Using LDA (VWN) in FLEUR MaX-R8.1, we calculate the density of states near the Fermi level of 10 crystals of space group P-4m2 one by one until a value of 0.872 states/eV per atom, within 0.010 states/eV per atom, turns up. The crystal structures had been relaxed with PBEsol before these calculations.

Below, each candidate appears with its mean atomic mass, which is already known.

```
candidate   mean atomic mass (u)
Mn2Co3Au3                    110
MnCo2Ni4Pd                    64
Y2FeRuSi2                     65
La2FeRuSi2                    82
Mn2Au3Ir3                    160
Fe2Ni3Pt3                    109
ScZrNi3Ru3                    77
MnFeCo2Ni4                    58
Lu2FeRuSi2                    94
FeCo2Ni4Pt                    75
```

For crystals of space group P-4m2, earlier results show that the density of states near the Fermi level is mostly lower where the mean atomic mass is higher. We let this guide the search. We start with Fe2Ni3Pt3. Its density of states near the Fermi level comes out as 0.964 states/eV per atom. That result is too high, so a crystal with a higher mean atomic mass comes next: Mn2Co3Au3, whose mean atomic mass is 110 u. It gives 0.877 states/eV per atom. The result is close enough to 0.872 states/eV per atom, so we have found the crystal we were after.